The biaxial strain in the (001) plane that brings In3Sb2As (I-4m2) to a chosen density

Which biaxial strain in the (001) plane puts the density of In3Sb2As (I-4m2) at 5.62 g/cm³, allowing 0.01 g/cm³ either way? Runs with PBEsol in VASP provide the answer. Runs were possible at a fixed set of values, namely 0, +0.75, +1.5 and +2.25 %.

At 0 %, the first calculation yields 5.65 g/cm³.

The result is too high. Basic physics says that stretching a crystal usually lowers its density. This makes +1.5 % the sensible next setting. It returns 5.58 g/cm³.

A straight line through the last two runs reaches the target at about +0.64 %. The nearest available setting is +0.75 %, which gives 5.62 g/cm³.

That counts as a match for 5.62 g/cm³. The search stops after three runs.